This workflow searches 11 point defects in crystals that contain bismuth for one whose defect formation energy equals 1.9 eV to within 0.1 eV, calculating candidates one after another with PET-MAD-S 1.6+D3(BJ) in UPET. The following table gives the maximum shift of a host atom of the candidates, taken from calculations made earlier.

```
candidate	crystal structure	defect	max. shift of a host atom (Å)
Bi2Se3	Pnma	Se vacancy (site 2 of 3), cell of 39 atoms	0.3
Bi3SbTe5Se	Cm	Se-on-Te antisite (site 2 of 5), cell of 30 atoms	0.1
SrBiS2F	–	F vacancy, sheet, cell of 19 atoms	0.3
BiSbTe3	Cm	Te vacancy (site 9 of 9), cell of 29 atoms	0.4
Bi2Sb4Te9	Cm	Bi vacancy (site 2 of 2), cell of 29 atoms	0.6
BiSb	R3m	Sb-on-Bi antisite, cell of 32 atoms	0.1
Bi4Te3Se3	R3m	Se vacancy (site 1 of 3), cell of 29 atoms	0.1
BiSbTe2S	R3m	Sb-on-Bi antisite, cell of 35 atoms	0.1
BiSb3Te4Se2	Pm	Sb vacancy (site 2 of 3), cell of 29 atoms	0.2
Bi4Se3	R-3m	Se vacancy (3-fold site), +0.8% biaxial strain in the (0001) plane, cell of 27 atoms	0.2
Bi3SbTe6	R3m	Bi vacancy (site 1 of 3), cell of 29 atoms	0.3
```

The choice is guided by earlier results for point defects in crystals that contain bismuth, where the defect formation energy is mostly higher when the maximum shift of a host atom is larger.

1. The search starts with the Se vacancy in Bi4Se3, and the calculation gives 1.1 eV.
2. The result falls short of the target, so the search moves to the Se vacancy in Bi2Se3, whose maximum shift of a host atom of 0.3 Å is larger. It gives 1.0 eV.
3. The result for the Se vacancy in Bi2Se3 moved away from the target, against the rule of thumb, which shows that maximum shift of a host atom is not all that matters. The search continues. With the last result too low, the Te vacancy in BiSbTe3 is chosen next for its larger maximum shift of a host atom of 0.4 Å. Its calculation gives 1.7 eV.
4. Since the result lies below the target, a crystal with a larger maximum shift of a host atom is taken next: the Bi vacancy in Bi2Sb4Te9, at 0.6 Å, which gives 1.9 eV.

With this value the crystal meets the requirement, and no further candidates need to be calculated.